This search sought the biaxial strain in the (0001) plane giving Hf2CN4 (P-3m1) a minimum direct gap of 2.51 eV, within 0.02 eV. All runs used PBEsol with VASP. Runs were possible only at 0, +1, +2 and +3 %.

The search started at +1 %, which gave 2.54 eV. Since the result was too high and the direction was not yet known, a run at 0 % was added. It returned 2.65 eV. The direction was wrong, so the search turned to +2 %, which gave 2.45 eV. Results for the neighbouring settings +1 % and +2 % fell on either side of 2.51 eV, both outside the tolerance, so no setting was found. Interpolating linearly gave about +1.3 %. The closest run was +1 %, with 2.54 eV.